Which of 11 crystals of space group P-4m2 has a mean nearest-neighbour distance of 2.44 Å, within 0.03 Å? The mean nearest-neighbour distance is calculated with rev-vdW-DF2 in VASP 6.6.1, one candidate at a time.

The mean atomic mass of each candidate is already known and is listed below.

```
candidate    mean atomic mass (u)
MgAg2F12                     31.2
HfSnO4                       60.2
MgCu2F12                     25.3
TaVO4                        49.3
MgAu2F12                     43.1
Pb2SeO                      127.3
SiGe2Sn                      73.0
HfGeO4                       52.5
Zn3CrTl2Se4                  97.3
CrFeSe2                      66.4
ZrGeO4                       38.0
```

Previous results for crystals of space group P-4m2 point to a simple pattern. Where the mean atomic mass is higher, the mean nearest-neighbour distance is mostly larger as well, and the search follows that. For the first candidate, Zn3CrTl2Se4, the calculated mean nearest-neighbour distance is 2.72 Å. Too high, so the next pick has a lower mean atomic mass. That is SiGe2Sn, at 73.0 u, and it comes out at 2.51 Å. A straight line through the last two results puts the target at a mean atomic mass of about 64.9 u. Of the crystals left, CrFeSe2 comes nearest, at 66.4 u, and gives 2.39 Å. The results so far, together with the search rule, narrow the wanted mean atomic mass to between 66.4 u and 73.0 u. Unfortunately, no candidate left to try falls there, so the search ends here. The closest value we saw was 2.39 Å, for CrFeSe2.